Among 10 crystals that contain strontium, we look for one with a bulk modulus of 31.9 GPa within 5.0 GPa, calculating the bulk modulus with PBEsol in VASP 6.6.1 for one candidate at a time.

Previous calculations already determine the mean nearest-neighbour distance for every candidate, which the table summarises.

<table>
<tr><th>candidate</th><th>structure</th><th>mean nearest-neighbour distance (Å)</th></tr>
<tr><td>SrMnWO6</td><td>P312</td><td>1.97</td></tr>
<tr><td>SrCa2Sb2</td><td>P-3m1</td><td>3.16</td></tr>
<tr><td>SrCa3Se4</td><td>Pm-3m</td><td>2.98</td></tr>
<tr><td>SrIn2H2</td><td>P-3m1</td><td>2.07</td></tr>
<tr><td>Sr2ScNbO6</td><td>Amm2</td><td>2.09</td></tr>
<tr><td>SrPd2Ge2</td><td>I4/mmm</td><td>2.68</td></tr>
<tr><td>Sr2ZrHfO6</td><td>P4/m</td><td>2.18</td></tr>
<tr><td>Sr2Ca2AsPBr2</td><td>I4/mmm</td><td>2.99</td></tr>
<tr><td>BaSr2Ti3O9</td><td>P-3m1</td><td>2.12</td></tr>
<tr><td>SrMg2AsP</td><td>P3m1</td><td>2.73</td></tr>
</table>

Among crystals that contain strontium, a larger mean nearest-neighbour distance mostly goes with a lower bulk modulus, according to earlier results. The search uses this to pick the next candidate.

For the first candidate, Sr2ZrHfO6, the calculation yields 160.2 GPa.

The result is too high. A larger mean nearest-neighbour distance points to SrCa2Sb2, with 3.16 Å, and the calculation gives 32.4 GPa.

This crystal meets the target of 31.9 GPa, and the search stops.